**Target Fermi velocity for Nb2AlCu (Pmmm): a scan over biaxial strain in the (001) plane**

At which biaxial strain in the (001) plane does Nb2AlCu (Pmmm) have a Fermi velocity of 4.398 ×10⁵ m/s, to within 0.020 ×10⁵ m/s? We address this with LAK calculations in VASP 6.6.1. The atomic positions and cell shapes were taken from a prior r2SCAN relaxation. Calculations could be carried out at -1, 0, +1 and +2 % and at no other settings.

We begin at +2 %. The result is 3.917 ×10⁵ m/s. Since the first setting lies at one end of the range, a result that is too low leaves only one side open. The search moves to +1 %. This run gives 4.114 ×10⁵ m/s.

A linear estimate from the last two points puts the target near −0.4 %. We run at 0 %, the closest setting available. The result is 4.293 ×10⁵ m/s. By a linear estimate, the target lies at roughly −0.6 %. The run is made at −1 %, the nearest available setting. It returns 4.388 ×10⁵ m/s. This is close enough to the target value of 4.398 ×10⁵ m/s. The search therefore ends.